Out of 14 crystals that contain magnesium, which one has a bulk modulus of 46.5 GPa, within 4.0 GPa? We calculate bulk modulus one candidate at a time with CHGNet 0.3.0 in the chgnet package.

Let's start from what we have: the mean nearest-neighbour distance of every candidate, known from earlier calculations.

```
candidate     structure  mean nearest-neighbour distance (Å)
MgZnCd2O4           R3m                                2.052
MgRh2O4          spinel                                2.047
MgZnTe2O8            P2                                1.944
MgSe          rock salt                                2.749
MgCo2O3            P3m1                                1.995
LuMg          CsCl type                                3.231
MgCdCo4O6            Cm                                2.009
Mg2Cu      antifluorite                                2.701
Mg2Ni      antifluorite                                2.654
MgZnW2O8             P2                                1.919
MgCr2O4          spinel                                2.010
Mg3Sc        Cu3Au type                                3.196
Mg3ZnO4           Pm-3m                                2.138
Mg2NbO3           P-3m1                                2.125
```

In crystals that contain magnesium, the trend from earlier results is that the bulk modulus is mostly lower where the mean nearest-neighbour distance is larger. We'll let that guide the choice.

1. The first candidate is MgRh2O4, which gives 136.3 GPa.
2. Since the result is above the target, we pick Mg3Sc with its larger mean nearest-neighbour distance of 3.196 Å. That gives 47.0 GPa.

So this is the crystal we were looking for.